The task is to pick, from 12 crystals of space group P4/mmm, one with a mean nearest-neighbour distance of 2.61 Å, allowing 0.02 Å either way. The mean nearest-neighbour distance of each candidate is calculated with revPBE in SIESTA, one at a time. The mean atomic mass is already known for every candidate and is listed in the table below.

| candidate | mean atomic mass (u) |
|---|---|
| Ba2ZrSnO6 | 58.1 |
| CaMgF4 | 23.4 |
| TiTaC2 | 63.2 |
| Ta2Cu | 141.8 |
| HfTaC2 | 95.9 |
| BaCaNb2O6 | 45.9 |
| CsHg4As3 | 145.0 |
| Al2RhRu | 64.5 |
| Sr2ZrSnO6 | 48.1 |
| Ca2NbBiO6 | 47.8 |
| ZrTaC2 | 74.0 |
| NbCr3N4 | 38.1 |

To choose among the candidates, we relied on a trend seen in earlier results for crystals of space group P4/mmm: a higher mean atomic mass mostly goes with a larger mean nearest-neighbour distance.

1. The calculation for CaMgF4, the first candidate, gives 2.28 Å.
2. We need to bring the value up, so the next crystal should have a higher mean atomic mass. We pick Al2RhRu (64.5 u) and get 2.60 Å.

This crystal fulfils the target of 2.61 Å. It is the one we were looking for, found after two runs.